This section determines the biaxial strain in the (100) plane that brings the mean nearest-neighbour distance of HfTa2Nb3C6 (Cm) to 2.2471 Å within 0.0030 Å. The calculations use PBEsol in VASP. The calculations cover only the settings -3, -1.5, 0, +1.5 and +3 %.

We start the search at -1.5 %, which gives 2.2080 Å. So far the value is too low. Given that stretching a crystal usually moves its atoms apart, the search turns to +1.5 %, where the calculation yields 2.2346 Å.

A straight line through the last two runs reaches the target at about +2.9 %. The nearest available setting is +3 %, and it gives 2.2478 Å. This lies within the tolerance, and the search ends after three runs.